### Which of the crystals of space group Pmc2_1 has the wanted band gap

Which of 10 crystals of space group Pmc2_1 has a band gap of 4.407 eV, within 0.200 eV? The band gap is calculated with HSE06 in VASP 6.6.1, one candidate at a time. PBEsol was used beforehand to relax the crystal structures.

The table lists the mean atomic mass of each candidate, which is already known.

```
candidate   mean atomic mass (u)
WSnO5                       54.6
AlBN2                       16.5
LiHS                        13.3
Cs2HgTeS                   125.2
Ga2AsN                      57.1
BaNa2CdSb2                  89.9
ScGaN2                      35.7
KHS                         24.1
MgZnO2                      30.4
TaVO5                       44.6
```

Earlier results for crystals of space group Pmc2_1 show that those with a higher mean atomic mass mostly have a smaller band gap, and this guides the choice.

The first candidate is AlBN2, with a band gap of 5.362 eV.

Too high. Next comes ScGaN2, whose mean atomic mass is higher at 35.7 u, and it gives 3.686 eV.

Using a straight line through the last two results, the target mean atomic mass is about 27.4 u. Among the remaining candidates MgZnO2 is closest, at 30.4 u, and yields 3.838 eV.

KHS follows, as its mean atomic mass of 24.1 u is lower and the last result was too low. The result is 4.142 eV.

After four runs, no crystal matching the target of 4.407 eV was found. The results and the search rule place the required mean atomic mass between 16.5 u and 24.1 u. No remaining candidate lies in this interval. Closest so far: KHS, with 4.142 eV.